## Finding the biaxial strain in the (001) plane that gives AlBN2 (Cm) a chosen band gap

At what biaxial strain in the (001) plane does the band gap of AlBN2 (Cm) come to 2.192 eV, give or take 0.007 eV? This search answers the question with PW91 calculations run in SIESTA. Runs are available at -1, -0.5, 0, +0.5 and +1 % and at no other settings.

A first calculation at 0 % returns 2.267 eV. The result is too high, but a single run says nothing about which way to go. A second run at +0.5 % gives 2.305 eV. From the last two results, a linear estimate places the target at roughly -0.99 %. The run at -1 %, the nearest available setting, yields 2.196 eV. That is within the tolerance, and the search stops here, after three runs in total.

All runs discussed so far are collected in the following table, in the order they were carried out.

```
strain (%)	band gap (eV)
0	2.267
0.5	2.305
-1	2.196
```